### Selecting one of the crystals of space group P-6m2 that contain iron by its density of states near the Fermi level

This section describes how I searched 13 crystals of space group P-6m2 that contain iron for a density of states near the Fermi level of 1.331 states/eV per atom (within 0.020 states/eV per atom), computing the density of states near the Fermi level for each candidate in turn with PBEsol in GPAW 26.7.0.

Earlier calculations provide the volume per atom for each candidate, as listed in the following table.

\begin{tabular}{lr}
\hline
candidate & volume per atom (Å³) \\
\hline
CrFe3 & 10.288 \\
Fe3Ge2 & 13.128 \\
Fe2AsBr & 16.588 \\
Mn3Cd2Fe3 & 12.949 \\
Fe2SbTe & 16.830 \\
YGaFe3Bi & 17.040 \\
Fe4TeSeS2 & 13.585 \\
Fe2GeP & 12.416 \\
Mn3Fe3Pb2 & 14.054 \\
FeCo2Ni & 10.650 \\
FeSbTe2S2 & 21.460 \\
Fe3Ni3Sn2 & 12.852 \\
LaFeNi4 & 13.967 \\
\hline
\end{tabular}

Earlier results for crystals of space group P-6m2 that contain iron show that those with a larger volume per atom mostly have a lower density of states near the Fermi level. I used this to guide the choice of the next candidate.

For the first candidate, Fe2AsBr, the calculation gives 0.957 states/eV per atom. Since the result falls short of the target, the next candidate has a smaller volume per atom. I took CrFe3 (10.288 Å³) and obtained 1.336 states/eV per atom. This crystal is therefore the one I was looking for.